This experiment determines, with PBEsol in VASP 6.6.1, the strain along [110] under uniaxial stress at which C (diamond) has a band gap within 0.01 eV of 3.89 eV. The available settings are limited to -1.5, -1, -0.5 and 0 %, and each run uses one of these.

At 0 % the first result is 4.02 eV. The first run used an end setting of the range and its result was too high, so only settings on one side remain. The next is -0.5 %, which gives 3.98 eV. On a linear estimate the target lies at about -1.63 %. Of the settings available, -1.5 % is nearest. It gives 3.89 eV. This is within the tolerance, and the search ends.

All calculations performed are summarised in the following table, in chronological order.

```
strain (%)  band gap (eV)
0                    4.02
-0.5                 3.98
-1.5                 3.89
```